The question is which of 15 crystals that contain tungsten has a density of states near the Fermi level of 0.79 states/eV per atom, within 0.03 states/eV per atom. The density of states near the Fermi level is calculated with PBEsol in GPAW 26.7.0, for one candidate at a time. For each candidate, the mean nearest-neighbour distance is already known from earlier calculations. The following table gives these values.

<table>
<tr><th>candidate</th><th>mean nearest-neighbour distance (Å)</th></tr>
<tr><td>Nb2WMo2 (R-3m)</td><td>2.734</td></tr>
<tr><td>TaRuWMo (F-43m)</td><td>2.717</td></tr>
<tr><td>WMo4As4P (Cm)</td><td>2.488</td></tr>
<tr><td>WSb2 (Pnnm)</td><td>2.740</td></tr>
<tr><td>AgW (CsCl type)</td><td>2.750</td></tr>
<tr><td>ZrTiW2C4 (C2/m)</td><td>2.148</td></tr>
<tr><td>NbWAs2P2 (Cm)</td><td>2.514</td></tr>
<tr><td>NbW7 (P-4m2)</td><td>2.595</td></tr>
<tr><td>NbWMoSi6 (Fmm2)</td><td>2.617</td></tr>
<tr><td>W2MoSi6 (Fmmm)</td><td>2.593</td></tr>
<tr><td>MnWSi2 (Amm2)</td><td>2.391</td></tr>
<tr><td>V2W3 (C2/m)</td><td>2.610</td></tr>
<tr><td>WMoC2 (Imm2)</td><td>2.184</td></tr>
<tr><td>Al2WMo5 (P-4m2)</td><td>2.534</td></tr>
<tr><td>Zr2V3W4Mo (Cmm2)</td><td>2.612</td></tr>
</table>

Earlier work on crystals that contain tungsten gives a rule. A larger mean nearest-neighbour distance mostly means a higher density of states near the Fermi level. The search follows this rule.

The first calculation is for NbWMoSi6. Its density of states near the Fermi level is 0.28 states/eV per atom. This is too low. So the next candidate should have a larger mean nearest-neighbour distance. It is AgW, with a mean nearest-neighbour distance of 2.750 Å. It gives 1.21 states/eV per atom. By a linear estimate, the target needs a mean nearest-neighbour distance of about 2.690 Å. Among the remaining crystals, TaRuWMo is closest (2.717 Å). It gives 0.77 states/eV per atom. The value is close enough to 0.79 states/eV per atom. This crystal is therefore the answer.